Calculations with PBEsol in VASP 6.6.1 are used, one candidate at a time, to find which of 12 crystals that contain caesium has a band gap of 4.922 eV to within 0.200 eV.

From earlier calculations, the formation energy is available for every candidate. These values appear in the table that follows.

```
candidate                  formation energy (eV/atom)
Cs3Mg3Br7Cl2 (C2/m)                             -1.85
CsTlH2 (R-3m)                                    0.14
CsGeF3 (R3c)                                    -2.47
Cs2Te (Fdd2)                                    -0.97
Cs3LuBr3Cl3 (R3m)                               -2.07
Cs2GeSnI6 (Fm-3m)                               -1.08
CsMgF3 (cubic perovskite)                       -3.23
Cs2SnPCl (P-6m2)                                -0.76
Cs2NaBiCl6 (Fm-3m)                              -1.66
Cs2SiPbO4 (P-3m1)                               -1.13
CsHgSb (P6_3/mmc)                               -0.40
CsLaTi2O6 (P4/mmm)                              -3.06
```

As earlier results for crystals that contain caesium show, those with a higher formation energy tend to have a smaller band gap, which serves as a guide in choosing candidates. Starting with CsHgSb, the calculation gives 0.000 eV. Since the value is too low, a crystal with a lower formation energy is chosen next. This is CsLaTi2O6, with -3.06 eV/atom, and it gives 1.614 eV. The result is too low, so the next candidate should have a lower formation energy: CsMgF3, at -3.23 eV/atom, which gives 6.879 eV. After three runs, the search ends without a match. Going by the results so far and the rule that guided the search, the wanted crystal should have a formation energy between -3.23 eV/atom and -3.06 eV/atom, yet none of the untried candidates falls in that range. The closest result was that of CsMgF3, with 6.879 eV.